Target: a maximum gap near the Fermi level of 1.236 eV, within 0.040 eV. Candidates: 9 magnesium-doped crystals that contain phosphorus. Method: PBE in the unnamed plane-wave code, one candidate per run.

Earlier calculations give the distance to the site's neighbours of each candidate:

```
candidate,crystal structure,defect,mean distance to neighbours (Å)
Ga2In3P5,R3m,"Mg-doped, cell of 30 atoms",2.5073
Al4In4Sb3AsP4,R3m,"Mg-doped, cell of 32 atoms",2.6055
GaP,wurtzite,"Mg-doped, cell of 36 atoms",2.4871
In6AsP5,C222,"Mg-doped, cell of 24 atoms",2.5600
AlInP2,P3m1,"Mg-doped, cell of 32 atoms",2.5291
Li2PNO6,R32,"Mg-doped, cell of 40 atoms",2.1278
Y3ZnTlP4,P-43m,"Mg-doped, cell of 36 atoms",2.7930
Al2GaInAsP3,Cm,"Mg-doped, cell of 48 atoms",2.5180
GaIn2P3,Imm2,"Mg-doped, cell of 30 atoms",2.5313
```

Within magnesium-doped crystals that contain phosphorus, earlier results indicate that the maximum gap near the Fermi level is mostly smaller where the distance to the site's neighbours is larger. This guides which candidate comes next.

For Mg-doped Al4In4Sb3AsP4, the first candidate, the maximum gap near the Fermi level comes out as 0.263 eV.

Too low, so the search moves to a smaller distance to the site's neighbours and takes Mg-doped GaP (2.4871 Å), which yields 1.240 eV.

This crystal fits the target, and no further candidates are needed.